Which pressure brings HfTi4Se10 (P-3m1) to the wanted volume per atom?

Our target is a volume per atom of 19.925 Å³ for HfTi4Se10 (P-3m1), within 0.100 Å³. We vary the pressure and calculate each setting with PBE+D3(BJ) in VASP 6.6.1. At present the workflow accepts just the settings 0, 1.5, 3, 4.5 and 6 GPa.

Our first run uses 0 GPa and returns 21.207 Å³. The result so far is too high. Since pressure lowers the volume per atom, the search moves to 1.5 GPa, which gives 20.521 Å³. A straight line through the last two runs reaches the target at about 2.8 GPa. The nearest available setting is 3 GPa, and it gives 19.974 Å³. The value is close enough to 19.925 Å³, so no further runs follow.